Among 13 crystals that contain osmium, the task is to find one with a density of 3.453 g/cm³, within 0.400 g/cm³. Candidates were run with PBE in VASP 6.6.1, one by one.

We already know the mean atomic mass for all candidates, as shown below.

| candidate | structure | mean atomic mass (u) |
|---|---|---|
| LiRu3Os | P4mm | 100.08 |
| Os2Ge | P6/mmm | 151.03 |
| TlOs2 | P6_3/mmc | 194.95 |
| OsGe3 | Pm-3n | 102.03 |
| OsO | zinc blende | 103.11 |
| OsO | CsCl type | 103.11 |
| LiOs | R-3m | 98.58 |
| RuOs2 | cubic Laves | 160.51 |
| BaAl2Os | R-3m | 95.38 |
| NaOs2 | P-3m1 | 134.48 |
| CaTiOs2Br2 | P4mm | 104.70 |
| Os2Bi | P4/nmm | 196.48 |
| K3Os | P6_3/mmc | 76.88 |

Within crystals that contain osmium, the mean atomic mass and the density have mostly risen together in earlier results: a higher mean atomic mass, a higher density. That helps decide where to look.

1. First in line is TlOs2. Its density is 18.827 g/cm³.
2. The result lies above the target. We therefore moved to a lower mean atomic mass and tried K3Os (76.88 u), which gives 3.552 g/cm³.

That matches the target of 3.453 g/cm³, and the search ends with this crystal.